I wanted to find which of 13 crystals that contain niobium has a density of states near the Fermi level of 0.94 states/eV per atom, within 0.03 states/eV per atom, calculating the density of states near the Fermi level for one candidate at a time with PBEsol in Elk. I took the structures from an earlier relaxation at the r2SCAN level.

The table below lists the mean atomic mass of each candidate, which was already known.

| candidate | mean atomic mass (u) |
|---|---|
| Nb3Ru4Mo (Pmmm) | 97.37 |
| TaNb2CN2 (P-6m2) | 67.80 |
| Nb6CoCu (Pm-3) | 84.99 |
| NbC (WC type) | 52.46 |
| TaNbRu2 (P4/mmm) | 119.00 |
| NbS (NiAs type) | 62.48 |
| HfTa2NbMo4 (P4/mmm) | 127.14 |
| Hf4NbN5 (I4/mmm) | 87.69 |
| Nb5Mo3 (P4/mmm) | 94.05 |
| NbC (rock salt) | 52.46 |
| ScNbC2 (R-3m) | 40.47 |
| Nb3AlCu2 (P4/mmm) | 72.13 |
| NbPd3 (I4/mmm) | 103.04 |

Earlier results for crystals that contain niobium show that those with a higher mean atomic mass mostly have a higher density of states near the Fermi level. I use this to guide the choice.

Starting candidate: TaNbRu2, result 0.89 states/eV per atom. The result is below the target. Next came HfTa2NbMo4, with a higher mean atomic mass of 127.14 u, which gave 0.95 states/eV per atom. With this result inside the tolerance, I have found the crystal, after two runs.